I tried to determine the share of Al replaced by In at which GaAlN2 (P3m1) reaches a lattice parameter c of 5.09 Å, allowing a deviation of 0.02 Å. All runs were done with PBEsol+D3 in SIESTA. The settings available to me were 0, 33.3, 66.7 and 100 %, and no others.

The first calculation was at 33.3 %, and the result was 5.20 Å. The first result was too high. To see which direction would bring it down, I also calculated at 0 % and got 5.10 Å. Because this result is within the tolerance of the target, I did not need any further runs.